The task is to find the strain along [11-20] under uniaxial stress at which Hf2TiSe6 (R-3) has a density of 7.088 g/cm³, to within 0.008 g/cm³. The density is calculated with PBE+D3(BJ) in GPAW 26.7.0. Runs are possible at -1.2, 0, +1.2 and +2.4 % and at no other setting.

The search begins with a run at 0 %, which gives 7.042 g/cm³.

The value so far is too low. Since stretching a crystal usually lowers its density, the next setting to try is −1.2 %, which gives 7.092 g/cm³. Since this value lies within the tolerance, no further run is needed.